At which biaxial strain in the (001) plane does MgCl2 (rutile) have a static permittivity of 8.16, within 0.10? This is determined with PBE calculations in VASP. The available settings are limited to -2, -1, 0 and +1 %. No other values can be run.

Starting at 0 % gives 8.79. Above target, direction unknown. Next run at -2 %: 7.83.

From a straight line through the last two points, the target lies near -1.3 %. At -1 %, the nearest setting, the result is 8.20. The target is met within the tolerance, which ends the search.

The table below lists all runs described above, in the order in which they were made.

```
strain (%),static relative permittivity
0,8.79
-2,7.83
-1,8.20
```